Among 14 crystals of the CsCl type, one with a maximum zone-centre phonon frequency without LO shift of 71 cm⁻¹, within 6 cm⁻¹, was sought. Each candidate was calculated in turn with revPBE in SIESTA.

For each candidate the mean nearest-neighbour distance was known from earlier calculations, as listed in the following table.

```
candidate  mean nearest-neighbour distance (Å)
RuSi                                      2.55
CsCl                                      3.66
ZrRu                                      2.85
GaRu                                      2.64
HfRu                                      2.83
TiPt                                      2.77
AlAg                                      2.83
TiRu                                      2.68
AlNi                                      2.52
TiNi                                      2.62
AlRh                                      2.61
AlCo                                      2.48
TaNb                                      2.88
IrRu                                      2.69
```

For crystals of the CsCl type, a larger mean nearest-neighbour distance had mostly gone with a lower maximum zone-centre phonon frequency without LO shift in earlier results, and this was used to decide which candidate to try.

For TiRu, the first candidate, the maximum zone-centre phonon frequency without LO shift came out as 219 cm⁻¹.

The value was above the target. A larger mean nearest-neighbour distance was needed, and CsCl, at 3.66 Å, gave 67 cm⁻¹.

This was the crystal that was sought, and the search stopped after two runs.